This section searches 14 crystals that contain indium for a minimum direct gap of 0.444 eV, within 0.080 eV. Each candidate is calculated in turn with PBE+D3(BJ) in CP2K. The candidates and their known mean atomic mass are listed below.

| candidate | structure | mean atomic mass (u) |
|---|---|---|
| In2SeS | P3m1 | 85.17 |
| GaInCdO4 | R3m | 51.56 |
| GaIn2AsP2 | Imm2 | 72.71 |
| Al3InN4 | Cm | 31.47 |
| In2S3 | Cc | 65.16 |
| AlGaIn2N4 | I-4 | 47.80 |
| Al2Ga2InSb5 | Imm2 | 91.70 |
| KInSe2 | I-42d | 77.97 |
| GaInAsP | R3m | 72.61 |
| NaInCl4 | R-3m | 46.60 |
| BaInBO3F2 | P-62c | 43.62 |
| Ga2InP3 | P3m1 | 57.86 |
| GaInTeSe | Cm | 97.78 |
| AlGaInP3 | Imm2 | 50.74 |

Among crystals that contain indium, a higher mean atomic mass mostly goes with a smaller minimum direct gap. The search uses this to pick candidates.

Candidate 1 is GaInTeSe, with a minimum direct gap of 0.281 eV.

This is below the target. The next crystal is Al2Ga2InSb5, whose mean atomic mass of 91.70 u is lower. It gives 0.315 eV.

The last two results define a straight line. It reaches the target at a mean atomic mass of about 68.63 u. In2S3 is nearest among those left, at 65.16 u, and it gives 1.447 eV.

The straight line through the last two results points to a mean atomic mass of about 88.68 u. The next candidate is In2SeS, at 85.17 u. Its value is 0.490 eV.

The target of 0.444 eV is reached within the tolerance. This crystal is the answer, found after four runs.